Searching crystals of space group Cmmm that contain platinum for a target mean nearest-neighbour distance

Among 14 crystals of space group Cmmm that contain platinum, we are looking for a mean nearest-neighbour distance of 2.548 Å, within 0.010 Å, calculating one candidate after another with r2SCAN in VASP 6.6.1. The mean atomic mass is already known for every candidate and is listed below.

| candidate | mean atomic mass (u) |
|---|---|
| CaCuPt4 | 147.3 |
| AuPt3 | 195.6 |
| Fe4Co3Pt | 74.4 |
| YbPd3Pt2 | 147.1 |
| PtIr | 193.7 |
| CsRbPt3S4 | 103.5 |
| Mn2Ni9Pt | 69.4 |
| Al4CoCu2Pt | 61.1 |
| Cu5Pt | 85.5 |
| LaCuPt4 | 163.8 |
| NiCu9Pt2 | 85.1 |
| ScNi4Pt | 79.1 |
| Pt6Si2Ge | 144.4 |
| TaNbAl10Pt4 | 82.7 |

We lean on earlier results for crystals of space group Cmmm that contain platinum, in which a higher mean atomic mass mostly goes together with a larger mean nearest-neighbour distance.

We began with NiCu9Pt2, whose mean nearest-neighbour distance comes out at 2.524 Å. That is too low, so we moved to a crystal with a higher mean atomic mass: CsRbPt3S4, at 103.5 u. It gives 2.650 Å. A straight line through the last two results puts the target at a mean atomic mass of about 88.6 u. Of the candidates left, Cu5Pt comes closest, with 85.5 u, and it gives 2.544 Å. With that, we have found the crystal we wanted, and no further candidates need checking.